**Screening crystals of two elements to match a target effective hole mass**

Which of 14 crystals of two elements had an effective hole mass of 1.20 mₑ, within 0.10 mₑ? To find out, we calculated the effective hole mass of one candidate at a time, using r2SCAN+D3(BJ) in VASP 6.6.1. The following table shows the minimum direct gap for each candidate, taken from earlier calculations.

\begin{tabular}{lrr}
\hline
candidate & structure & minimum direct gap (eV) \\
\hline
AuBr & P4\_2/ncm & 1.873 \\
PbO & P4/nmm & 2.674 \\
HO & P4\_12\_12 & 5.125 \\
SnSe2 & CdI2 type & 1.477 \\
BiI3 & R-3 & 2.771 \\
ZnSe & zinc blende & 1.944 \\
Sb2Se3 & Pnma & 1.113 \\
HgS & P3\_221 & 1.719 \\
RuO4 & P-43n & 2.593 \\
GeS2 & Ibam & 2.349 \\
As2Te3 & C2/m & 0.647 \\
ZnS & zinc blende & 2.792 \\
SI & Aea2 & 1.839 \\
PbI2 & CdI2 type & 2.648 \\
\hline
\end{tabular}

Among crystals of two elements, a larger minimum direct gap had mostly gone together with a larger effective hole mass in earlier results. This pattern helped us decide which candidate to try.

Our first calculation was for SnSe2, which gave 0.93 mₑ.

This was too low, so next we chose a crystal with a larger minimum direct gap: HgS, whose minimum direct gap is 1.719 eV. It gave 1.19 mₑ.

That was close enough, and we had found the crystal we were after.